For Pt3Sn (Cu3Au type), the biaxial strain in the (110) plane is changed until the maximum zone-centre phonon frequency without LO shift comes to 184 cm⁻¹, within 1 cm⁻¹. Method: PBEsol. Program: VASP 6.6.1. Runs are available only at -2.25, -1.5, -0.75 and 0 %.

First run: 0 %, giving 176 cm⁻¹. The first run used the setting at the end of the range, and its value was too low. Only settings on one side remain. The next run uses -0.75 % and gives 180 cm⁻¹.

A linear estimate from the last two runs puts the target at about -1.50 %. The next run is at -1.5 %, the nearest setting. Result: 184 cm⁻¹. This is within the tolerance. The search ends.